Which of 12 crystals of space group P-3m1 has a Debye temperature of 192 K, within 10 K? The Debye temperature is calculated for one candidate at a time with PBEsol in VASP. The mean atomic mass of each candidate is already known and is listed below.

```
candidate   mean atomic mass (u)
La2SO2                     68.38
Ba3ZrSn2O9                 58.98
TaNb2C3                    67.13
AlCo2Ge2                   58.02
CuPdSn2                   101.85
Y2S3                       54.80
SrAl2Si2                   39.55
Al2Ni                      37.55
CdPb2Se3                  127.29
Cs3Br2Cl                   99.00
BaMg2Bi2                  120.78
Ba3SeS2                    92.51
```

For crystals of space group P-3m1, earlier calculations indicate that the Debye temperature is mostly lower where the mean atomic mass is higher. The selection of candidates follows this trend.

The search begins with SrAl2Si2, which gives 426 K. The result exceeds the target. The next candidate is therefore Ba3SeS2, whose mean atomic mass is higher at 92.51 u, and it yields 238 K. Linear estimation from the last two results points to a mean atomic mass near 105.47 u. CuPdSn2, whose mean atomic mass is 101.85 u, is the closest left, and it gives 245 K. With CuPdSn2, the search moves away from the target despite the rule of thumb, indicating that more than the mean atomic mass matters. With the result above the target, BaMg2Bi2 follows, having a mean atomic mass of 120.78 u, which is higher. Its result is 198 K. As the value meets the target of 192 K within the tolerance, the search ends with this crystal.